At which biaxial strain in the (0001) plane does the band gap of Mo2SeS3 (P-3m1) come to 0.38 eV, within 0.01 eV? Calculations with PBE+D3(BJ) in VASP are used to answer this. The available settings were limited to 0, +1, +2 and +3 %.

Starting at +1 %, the calculation gives 0.54 eV. This is too high, and one run does not show which way to go, so a second run is made at +3 %. It gives 0.38 eV. With this value inside the tolerance, the search stops after two runs.